# A worked search: matching a target shear modulus among crystals that contain gallium

Our question: among 14 crystals that contain gallium, which one has a shear modulus of 21.0 GPa, to within 3.0 GPa? Each candidate is calculated separately with PET-OMat-S in UPET. The following table collects the formation energy of each candidate from earlier calculations.

| candidate | structure | formation energy (eV/atom) |
|---|---|---|
| AlGa2InSb4 | Amm2 | -0.120 |
| Al5Ga3As5N3 | Cm | -0.371 |
| Al2GaIn2Sb5 | Imm2 | -0.122 |
| Al3Ga2InSb6 | P3m1 | -0.124 |
| AlGa2In3As6 | P1 | -0.296 |
| Ga3InSb2As2 | P3m1 | -0.188 |
| GaP | rock salt | -0.011 |
| AlGaNiPd | P4mm | -0.599 |
| NbCr2Ga | Ama2 | 0.016 |
| GaCuAg | P3m1 | 0.026 |
| Li4GaBSb2 | R-3m | 0.004 |
| Al2Ga2PN3 | Cm | -0.640 |
| GaCd3C | Pm-3m | 0.715 |
| Al3GaRu2 | C2 | -0.585 |

A useful pattern from earlier results: among crystals that contain gallium, a higher formation energy mostly comes with a lower shear modulus. We will use this as a guide.

Starting with Al3GaRu2, we get a shear modulus of 86.6 GPa. We are above the target, so we go to GaCuAg, whose formation energy of 0.026 eV/atom is higher. This gives 20.6 GPa. We are now close enough to the target of 21.0 GPa, and this crystal is the one we wanted.